**Screening crystals that contain zirconium by density**

One at a time, 11 crystals that contain zirconium are calculated with SevenNet-0 in SevenNet until one reaches a density of 5.0 g/cm³, within 0.1 g/cm³. The candidates and their known mean atomic masses:

```
candidate	mean atomic mass (u)
Zr9Pd11 (I4/m)	100
ZrNbCrN3 (Imm2)	46
NaLaZr2O6 (Cm)	44
Lu3ZrS4 (Pm-3m)	93
Zr2Pb3Se7 (I4/mmm)	113
Zr3HfMn8 (P3m1)	74
ZrHfGe2O6 (P4/mmm)	51
ZrTaAlC3 (C2/c)	56
Ba3ZrHf2O9 (P4/mmm)	67
ZrHf2TiO8 (Pmm2)	52
Sr2ZrRuO6 (C2/m)	46
```

Earlier results for crystals that contain zirconium show that a higher mean atomic mass mostly goes with a higher density. This guides the choice. First calculated is Ba3ZrHf2O9: 7.4 g/cm³. Above the target. Next is NaLaZr2O6, whose mean atomic mass is lower at 44 u, giving 5.0 g/cm³. The search ends here. This crystal meets the target of 5.0 g/cm³.